At which biaxial strain in the (11-20) plane does the volume per atom of CaCu5 (P6/mmm) reach 15.203 Å³, within 0.010 Å³? This is answered with PET-OMat-S calculations in UPET 0.3.1. Only the following settings can be run: -0.5, 0, +0.5 and +1 %.

At 0 % the result is 15.133 Å³. Current value: too low. Because stretching a crystal usually gives it more volume, the search moves toward +1 %. Result: 15.282 Å³. From the last two results, a straight line meets the target at roughly +0.47 %. The run at +0.5 %, the closest available, gives 15.205 Å³. The run at +0.5 % gives 15.205 Å³, close enough to 15.203 Å³. The search is finished after three runs.